The aim is a minimum direct gap of 8.769 eV (tolerance 0.008 eV) for SiCO4 (P2), to be reached by adjusting the biaxial strain in the (010) plane. All runs are carried out with GPAW 26.7.0 at the HSE06@PBE level. The geometries used here had been relaxed with PBEsol. Calculations are available only at the settings -3.6, -2.4, -1.2 and 0 %.

The initial run is carried out at -2.4 % and gives 8.824 eV. As the result is too high and a single run does not indicate the direction, a second calculation is performed at -1.2 %, yielding 8.768 eV.

Agreement with the target within the tolerance is reached, and the search is closed, two runs having been made. Interpolating between the runs, a value of exactly 8.769 eV is expected at about -1.22 %.